Using UPET and PET-OMat-S, we search for the biaxial strain in the (001) plane at which Fe2Pd3Pt3 (P4mm) reaches a mean nearest-neighbour distance of 2.6935 Å within 0.0030 Å. Calculations are available only at the following settings: -2.25, -1.5, -0.75 and 0 %.

To start, we try 0 %, which gives 2.7495 Å. The value so far is too high. Because stretching a crystal usually moves its atoms apart, the next setting should lie on the side this indicates, so we try -0.75 %. It gives 2.7335 Å.

A straight line through the last two runs reaches the target at about -2.62 %. The nearest available setting is -2.25 %, which gives 2.6922 Å. This is within the tolerance, so the search ends.